Which share of K replaced by Rb gives KF (rock salt) a lattice parameter a of 5.6177 Å, within 0.0200 Å? This is determined with PBEsol in the unnamed code. Calculations can be run at 0, 16.7, 66.7, 83.3 and 100 % only.

The search starts at 16.7 %, with a result of 5.3601 Å. This is too low, and one run does not show which way to go. A second run at 83.3 % gives 5.5613 Å. Going further, to 100 %, gives 5.6094 Å. This is within the tolerance. The search is complete after three runs.